The target is a band gap of 1.532 eV for CdSe (zinc blende), within 0.030 eV, and the variable to adjust is the share of Se replaced by S. Each run was a calculation with r2SCAN in the unnamed plane-wave code. Because the available runs cover just 0, 33.3, 66.7, 83.3 and 100 %, the question can only be answered to the resolution of these settings.

A first run was made at 83.3 %, and the result is 1.429 eV. As the value is too low and the right direction is not yet known, the next run was at 66.7 %. It gives 1.304 eV. A linear estimate from the last two runs puts the target at roughly 97 %, so the next run was at 100 %, the closest setting available. It gives 1.543 eV. The run at 100 % gives 1.543 eV, close enough to 1.532 eV, and the search stopped here after three runs.